Among 8 crystals that contain antimony, we look for a band gap of 1.08 eV within 0.08 eV, computing each candidate with PBE+U in SIESTA. The crystal structures stem from an earlier relaxation with PBEsol.

Each candidate comes with a known mean atomic mass, as listed here:

| candidate | structure | mean atomic mass (u) |
|---|---|---|
| Mn2BiSbO6 | R3 | 54 |
| TaSbO5 | P2/m | 55 |
| Li2NbSbO6 | R3 | 32 |
| InNi2SbO6 | R3 | 45 |
| Ta3SbO10 | Pmm2 | 59 |
| GaFeSb2O6 | R3 | 47 |
| Ta3SbO10 | P4mm | 59 |
| Li2TaSbO6 | R-3 | 41 |

Among crystals that contain antimony, a higher mean atomic mass has mostly gone together with a smaller band gap in earlier results, and the search makes use of this.

The first candidate is Li2TaSbO6, and its band gap comes out as 2.94 eV.

Too high. Next comes Ta3SbO10 (Pmm2), with a higher mean atomic mass of 59 u. We obtain 1.05 eV.

This crystal matches the target of 1.08 eV, and the search stops after two runs.